## Exercise: setting the transverse strain of AlGa2As2P (P3m1) by changing the strain along [0001] under uniaxial stress

Here the task is to tune the strain along [0001] under uniaxial stress until the transverse strain of AlGa2As2P (P3m1) is 0.6 %, within 0.1 %. The runs are done with MACE-MPA-0 in MACE 0.3.16. You can only run the calculation at the following settings: -2.4, -1.2, +1.2 and +2.4 %.

The first run, at +1.2 %, gives -0.3 %. We move to -1.2 %, since the value so far is too low and a crystal that is stretched in one direction usually shrinks across it. This run gives 0.3 %.

The linear estimate from the last two runs is about -2.4 %. Of the available settings, -2.4 % is nearest. It gives 0.6 %. This lies within the tolerance of the target, so no further runs are needed.